# Target lattice parameter c of Re (hcp): determination of the pressure

The pressure is sought at which Re (hcp) has a lattice parameter c of 4.405 Å within 0.003 Å. Each run is a PET-MAD-S 1.6 calculation in UPET 0.3.1. The choice of setting is restricted to 0, 2.5, 5 and 10 GPa.

The search begins at 0 GPa, giving 4.466 Å. So far the value is too high, and pressure usually shortens the lattice parameters. This points to 5 GPa, which gives 4.435 Å. A straight line through the last two runs reaches the target at about 9.8 GPa. The nearest available setting, 10 GPa, gives 4.406 Å. The result is within the tolerance, so the search stops here, after three runs.

All runs described above, in order of execution:

```json
[
  {"pressure (GPa)": 0, "c (Å)": 4.466},
  {"pressure (GPa)": 5, "c (Å)": 4.435},
  {"pressure (GPa)": 10, "c (Å)": 4.406}
]
```